At which biaxial strain in the (001) plane does the strain normal to the plane of Mg5ZnO6 (Cmmm) reach −0.389 %, within 0.070 %? Calculations with rigid-ion Morse in LAMMPS answer this. Only the settings -1, -0.5, +0.5 and +1 % are available for the runs, so the answer has to be one of these.

Starting at −0.5 %, we obtain 0.369 %.

The value so far is too high. Since a crystal that is stretched in a plane usually gets thinner across it, the next setting to try is +1 %, which gives −0.702 %.

A linear estimate based on the last two runs gives about +0.56 %. Running at the nearest setting, +0.5 %, yields −0.358 %.

That result is close enough to −0.389 %, and the search stops after three runs.